Consider K2SnCl6 (P4/mnc). Calculations with r2SCAN in VASP are used to find the strain along [001] under uniaxial stress at which its band gap equals 3.20 eV, to within 0.01 eV. The setting cannot be varied freely here, because results can be obtained at -3, -1.5, 0, +1.5 and +3 % and at no other values.

A first calculation at +3 % yields 3.35 eV.
With the first setting taken from one end of the range, the value it gives is too high, and so the search can only continue in one direction. Moving on to +1.5 %, we obtain 3.31 eV.
Drawing a straight line through the last two results, we expect the target near −2.6 %. We therefore run at −3 %, the closest setting available, and obtain 3.14 eV.
If the last two results are joined by a straight line, the target falls at about −1.4 %. We calculate at −1.5 %, the available setting nearest to it, and get 3.20 eV.
That is close enough to 3.20 eV to meet the tolerance, and the search is therefore finished.

The runs discussed so far are gathered here, listed in the order in which they were performed.

```
strain (%)  band gap (eV)
3                    3.35
1.5                  3.31
−3                   3.14
−1.5                 3.20
```